Determination of the biaxial strain in the (0001) plane required for a target minimum direct gap in Sr2BBrN2 (R-3m)

The aim was to identify the biaxial strain in the (0001) plane at which Sr2BBrN2 (R-3m) has a minimum direct gap of 4.33 eV, within 0.01 eV. To this end, r2SCANh calculations were carried out with VASP. The atomic positions and cell parameters had been optimized with PBEsol before these calculations were performed. No runs are possible at settings other than -3, -2, -1 and 0 %.

The first calculation, performed at 0 %, yielded 4.08 eV. The first run was performed at an end of the range of settings and fell short of the target. The remaining candidates therefore lay on one side only, and the calculation was repeated with −2 %, giving 4.25 eV.

A linear estimate based on the last two results places the target near −2.9 %. The closest available setting is −3 %, at which 4.33 eV was obtained. Agreement within the tolerance was thereby reached after three runs, and the search was ended.